**Tuning the band gap of In2SeS (P-3m1) by biaxial strain in the (0001) plane**

This search determines the biaxial strain in the (0001) plane that gives In2SeS (P-3m1) a band gap of 0.614 eV within 0.040 eV. Each run is an LDA calculation in FLEUR MaX-R8.1. All structures had previously been relaxed with PBE+D3(BJ). No runs can be made at settings other than -4.5, -3, -1.5 and 0 %.

A first run at 0 % yields 0.332 eV.

Starting from an extreme setting gave a value that is too low. That leaves settings on one side only, and the next run, with −1.5 %, gives 0.589 eV.

The value falls inside the tolerance, which ends the search.